**Crystals of two elements screened for a given electronic permittivity**

The task was to find which of 10 crystals of two elements had an electronic permittivity of 4.95, within 0.10. The electronic permittivity was calculated with r2SCAN in the unnamed plane-wave code for one candidate at a time. Structural relaxation had been carried out earlier with PBEsol, and the relaxed structures were used as given. Before the search began, we collected the minimum direct gap of each candidate from earlier calculations, as shown in the table.

```
candidate	minimum direct gap (eV)
GaN (wurtzite)	2.3
Si3N4 (I-43d)	4.9
HfO2 (rutile)	4.6
La2O3 (P-3m1)	4.3
Si3N4 (P6_3/m)	5.2
Si3N4 (P31c)	5.4
Si3N4 (Fd-3m)	4.0
BeTe (wurtzite)	3.3
CaF2 (Pnma)	8.8
SiC (wurtzite)	4.5
```

Among crystals of two elements, earlier results indicated that the electronic permittivity was mostly lower where the minimum direct gap was larger. The search was guided by this. The calculation for the first candidate, La2O3, gave 4.48. The value fell short of the target, so the search turned to a crystal with a smaller minimum direct gap, Si3N4 (Fd-3m) at 4.0 eV. The result was 4.91. That result matched 4.95 within the tolerance, so the search stopped after two runs.